Find the strain along [0001] under uniaxial stress for which the density of TiMoC2 (R-3m) equals 6.756 g/cm³, within 0.009 g/cm³. The calculations use r2SCAN and run in VASP. The allowed settings are -1.2, 0, +1.2 and +2.4 %. We cannot run a calculation at any other setting.

First, a run at 0 %. This gives 6.828 g/cm³. We have a value that is too high. It is known that stretching a crystal usually lowers its density. This points to +1.2 % as the next setting. That run gives 6.783 g/cm³. Fit a straight line to the last two points. The target falls at about +1.9 %. So the next run is at +2.4 %. It gives 6.738 g/cm³. The search ends without a match. The results for +1.2 % and +2.4 % lie on either side of 6.756 g/cm³. Both miss the tolerance. We report +2.4 %, which comes closest with 6.738 g/cm³. Drawing a straight line between the two results gives about +1.9 % for the target.